## Tuning the ionisation energy of GaAlAs2 (Cm) by adjusting the thickness of a film with (010) faces

Our target is an ionisation energy of 5.82 eV for GaAlAs2 (Cm), within 0.02 eV, and the setting to vary is the thickness of a film with (010) faces. Each run is an LDA calculation in VASP. The choice is limited, as the calculations can be carried out only at 4, 6, 7.9 and 9.9 Å.

A first calculation at 9.9 Å comes out at 5.48 eV. The search began at an extreme setting, and the result came out too low. That leaves settings on one side only. Trying 7.9 Å next gives 5.56 eV. The change was in the right direction, though too small. Pushing on to 6 Å gives 5.58 eV. That moved in the right direction but fell short, so we go further, to 4 Å, and get 5.83 eV. That is within the tolerance, so the search stops here.